**Finding the pressure that gives H11C16N3 (P-1) a chosen minimum direct gap**

Using SCC-DFTB+LJ in DFTB+, we look for the pressure that brings the minimum direct gap of H11C16N3 (P-1) to 2.336 eV, within 0.010 eV. The crystal structures were relaxed beforehand with HSE06+D3. Any answer must be taken from the settings that can actually be run, which are 0, 1, 2, 3 and 4 GPa.

The search begins with a run at 0 GPa, giving 2.400 eV. The first run used the setting at one end of the range, and its value came out too high. That leaves only the settings on one side, so 1 GPa is tried next. It gives 2.332 eV. The result lies within the tolerance, which ends the search after two runs. Between the runs, the value would be exactly 2.336 eV at about 0.94 GPa, by interpolation.